This entry seeks a crystal with a minimum direct gap of 3.289 eV, within 0.100 eV, among 11 films that contain scandium. Each candidate is calculated in turn with PBEsol, using Quantum ESPRESSO 7.5.

The following table gives, for each candidate, the mean nearest-neighbour distance as found in earlier calculations.

```
candidate        crystal structure    film  mean nearest-neighbour distance (Å)
YScO3(010)                  P2_1/m   7.5 Å                               2.0543
Sc2TaNbO8(001)                Immm   6.8 Å                               1.9583
ScGaHgO4(11-20)                R3m   5.0 Å                               1.8751
Sc2GaN3(001)                I4/mmm   6.6 Å                               2.0980
YScN2(010)                    C2/m   8.3 Å                               2.1752
Sc3Al2N5(001)                 Immm  22.8 Å                               2.0881
ScInN2(010)                 Pna2_1  10.6 Å                               2.0634
YSc4N5(001)                   I4/m   4.6 Å                               2.1289
YSc2InN4(100)                I-4m2   6.9 Å                               2.2151
Sc3AlInN5(010)                Imm2   4.5 Å                               2.1270
ScAlInN3(11-20)               P3m1   9.4 Å                               2.0525
```

For films that contain scandium, earlier calculations indicate that the minimum direct gap is mostly smaller where the mean nearest-neighbour distance is larger. The selection of candidates follows this trend.

The first calculation, for YScN2(010), yields 0.273 eV. The value lies below the target, so Sc2TaNbO8(001), whose mean nearest-neighbour distance of 1.9583 Å is smaller, is calculated next, giving 3.261 eV. This crystal meets the target within the tolerance and is the one sought, found after two runs.